# Search among crystals of space group Imm2 for a target minimum direct gap

This search covers 8 crystals of space group Imm2. It looks for a minimum direct gap of 1.530 eV, within 0.040 eV. Each run is a PBEsol calculation in GPAW for a single candidate. The calculations used structures relaxed earlier with LDA. The candidates and their known mean atomic masses are as follows.

```
candidate   mean atomic mass (u)
Al3SbAsP                   51.43
Ga3SbAsP                   72.80
Ga2InAs3                   79.84
YScInN3                    48.45
YScGaN3                    40.93
B3SbAsP                    43.35
ZnCd2Te2Se                104.06
Ga2InP3                    57.86
```

Among crystals of space group Imm2, a higher mean atomic mass mostly goes with a smaller minimum direct gap. Earlier results show this. The search uses it as a guide. First, Ga3SbAsP is tried. Its minimum direct gap is 0.464 eV. The result falls short. The search moves to a lower mean atomic mass. The candidate is YScGaN3, at 40.93 u. The result is 1.537 eV. The tolerance is met. This crystal is the result of the search.